**Target minimum direct gap within crystals that contain magnesium**

Which of 10 crystals that contain magnesium has a minimum direct gap of 3.0 eV, within 0.2 eV? The minimum direct gap is calculated with LDA in VASP, one candidate at a time. The structures used here were relaxed with r2SCAN in advance.

The candidates and their known mean atomic masses:

<table>
<tr><th>candidate</th><th>mean atomic mass (u)</th></tr>
<tr><td>MgHg2S3 (Imm2)</td><td>86.9</td></tr>
<tr><td>NaMgF3 (cubic perovskite)</td><td>20.9</td></tr>
<tr><td>MgZn2Cd3O6 (P31m)</td><td>49.0</td></tr>
<tr><td>MgCd2HgTe4 (Cm)</td><td>120.0</td></tr>
<tr><td>BaMgZrHfO6 (I-4)</td><td>52.7</td></tr>
<tr><td>MgH2 (Pnma)</td><td>8.8</td></tr>
<tr><td>BaMgC2O6 (R-3m)</td><td>28.2</td></tr>
<tr><td>Mg2Zn2CdSe5 (Imm2)</td><td>68.7</td></tr>
<tr><td>MgGa2SiN4 (I-42m)</td><td>31.0</td></tr>
<tr><td>Mg2SiGeO6 (R3)</td><td>24.5</td></tr>
</table>

The choice is guided by earlier results for crystals that contain magnesium: where the mean atomic mass is higher, the minimum direct gap is mostly smaller.

The first candidate is MgZn2Cd3O6. Its minimum direct gap comes out at 0.3 eV. Below the target. A lower mean atomic mass is tried with MgH2 (8.8 u), which gives 3.2 eV. This is the crystal that was sought, and the search ends.